Screening crystals of space group Immm for a given density

Search over 10 crystals of space group Immm for a density of 1.45 g/cm³, within 0.20 g/cm³. Method: PET-OMAD-S+D3(BJ). Program: UPET. One candidate per run.

The mean atomic mass is known for all candidates and is given here.

| candidate | mean atomic mass (u) |
|---|---|
| YIn2N3 | 60 |
| Ti3GeO8 | 29 |
| GeSn3O8 | 46 |
| Mg6SnTe3S4 | 55 |
| Si3GeO8 | 24 |
| YSc4N5 | 34 |
| Hf3GeO8 | 61 |
| Sc2AlN3 | 26 |
| Hf2GeSnO8 | 56 |
| LiC | 9 |

Earlier results for crystals of space group Immm show that a higher mean atomic mass mostly goes with a higher density. This guides the choice. Run 1 is Mg6SnTe3S4. Its density comes out as 4.38 g/cm³. Above the target. A lower mean atomic mass is needed, so Ti3GeO8 comes next, with 29 u. Its result is 4.78 g/cm³. The rule of thumb fails for Ti3GeO8. Its result lies further from the target. Other things than the mean atomic mass matter too. Search continues. Since the result is above the target, LiC is chosen next for its lower mean atomic mass of 9 u. Its result is 1.45 g/cm³. This crystal meets the target. Done.